Solving for biaxial strain in the (001) plane: the density of Al4GaP5 (Cm)

Which biaxial strain in the (001) plane yields a density of 2.679 g/cm³ (within 0.006 g/cm³) for Al4GaP5 (Cm)? We answer with PBEsol calculations in VASP 6.6.1. Only -2, -1, 0, +1 and +2 % are available as settings for the runs.

The first run, at -2 %, gives 2.772 g/cm³. We know that stretching a crystal usually lowers its density. With the current value too high, this points to 0 %, which yields 2.707 g/cm³.

The last two runs, joined by a straight line, reach the target near +0.9 %. The run at +1 %, the nearest setting, returns 2.676 g/cm³. That is close enough to the target 2.679 g/cm³, and the search ends. It takes three runs in total.